Finding the biaxial strain in the (0001) plane at which GaN (wurtzite) reaches a target density

For GaN (wurtzite), which biaxial strain in the (0001) plane brings the density to 6.041 g/cm³, within 0.010 g/cm³? We calculate it with PBEsol, using Quantum ESPRESSO 7.5. Any run has to use one of -0.75, 0, +0.75 and +1.5 %. Settings in between are not available.

We start at 0 % and get 6.112 g/cm³. The current value is too high, and stretching a crystal usually lowers its density. So the next run uses +1.5 %. The result is 5.978 g/cm³. Fit a straight line to the last two results and the target lands at roughly +0.79 %. At +0.75 %, the nearest setting, we get 6.045 g/cm³. The result matches 6.041 g/cm³ within the tolerance, which ends the search after three runs.